Target: a maximum zone-centre phonon frequency without LO shift of 126.8 cm⁻¹ (within 30.0 cm⁻¹) among 11 crystals of space group I4/mmm that contain antimony. Candidates are calculated one at a time with MACE-MPA-0 using MACE 0.3.16. For each candidate, the mean nearest-neighbour distance is known from earlier calculations:

\begin{tabular}{lr}
\hline
candidate & mean nearest-neighbour distance (Å) \\
\hline
BaBe2Sb2 & 2.75 \\
InNi4Sn2Sb & 2.63 \\
SrCaSb & 3.38 \\
PrPd2Sb2 & 2.82 \\
K5Sr2Sb3 & 3.55 \\
MgReBiSb & 2.93 \\
Sb2SeO2 & 2.46 \\
LiReBiSb & 2.89 \\
BaReBiSb & 3.03 \\
PbSb2As2O9 & 2.01 \\
Sr8Sb4H2O & 2.78 \\
\hline
\end{tabular}

Within crystals of space group I4/mmm that contain antimony, earlier data link a larger mean nearest-neighbour distance with a lower maximum zone-centre phonon frequency without LO shift in most cases. This guides the choice, and the rule is not applied beyond crystals of space group I4/mmm that contain antimony. The first candidate is LiReBiSb, with a maximum zone-centre phonon frequency without LO shift of 283.2 cm⁻¹. Too high: the search moves to a larger mean nearest-neighbour distance, choosing BaReBiSb (3.03 Å). The result is 135.5 cm⁻¹. This matches the target of 126.8 cm⁻¹ within the tolerance, so the crystal is the one looked for.